# Selection by effective hole mass from crystals that contain selenium

This entry searches 9 crystals that contain selenium for an effective hole mass of 0.391 mₑ within 0.020 mₑ, calculating one candidate at a time by r2SCAN+rVV10 in the unnamed code. The structures used here had been relaxed beforehand with PBE+D3(BJ), not with the method of the calculations themselves. The band gap of each candidate is known from earlier calculations and is listed below.

| candidate | structure | band gap (eV) |
|---|---|---|
| SnSeS | C2/m | 1.0 |
| In4TeSe2S | Cm | 0.6 |
| InSe | P-6m2 | 0.7 |
| Ga6TeSe3S2 | Cm | 1.2 |
| Ga9In3TeSe2S9 | P31m | 1.4 |
| Ga2TeSe | P3m1 | 0.5 |
| W2SeS3 | Cm | 1.0 |
| W2Mo2SeS7 | Pm | 0.9 |
| Ga4TeSe3 | P3m1 | 0.9 |

The choice is guided by a trend seen earlier for crystals that contain selenium. Where the band gap is larger, the effective hole mass is mostly larger as well.

A first calculation, for Ga6TeSe3S2, gives an effective hole mass of 0.309 mₑ. The value falls short of the target. Next comes Ga9In3TeSe2S9, with a larger band gap of 1.4 eV, and it gives 0.392 mₑ. So this is the crystal the search was meant to find.